Among 8 crystals that contain selenium, we seek one whose volume per atom is 28.6 Å³, to within 0.4 Å³. Runs in SIESTA with AM05 give the volume per atom candidate by candidate. The following list shows the mean atomic mass, known for all candidates.

```
candidate,structure,mean atomic mass (u)
Mg3Zn4Se5S2,R3m,57
Ge4Te2SeS,C2/m,82
Cd4Te3Se,Pm,114
ZnCd4Se3S2,Imm2,82
LaTiSeO2,P4/mmm,60
Mg3Zn3Te5Se,P31m,82
ZnCd3TeSe3,Amm2,96
Ca2SeSO2,R3m,37
```

Earlier results on crystals that contain selenium guide the selection. Where the mean atomic mass is higher, the volume per atom is mostly larger as well.

We start with LaTiSeO2. Its volume per atom comes out as 16.0 Å³. Since the value is too low, we choose Cd4Te3Se, whose mean atomic mass is higher at 114 u. Its result is 32.7 Å³. The linear estimate from the last two results is a mean atomic mass of about 101 u. The nearest remaining candidate is ZnCd3TeSe3, at 96 u, which gives 28.1 Å³. The search ends without a match. The results so far and the search rule place the wanted crystal at a mean atomic mass between 96 u and 114 u, but no untried candidate falls in that range. The closest result is that of ZnCd3TeSe3, at 28.1 Å³.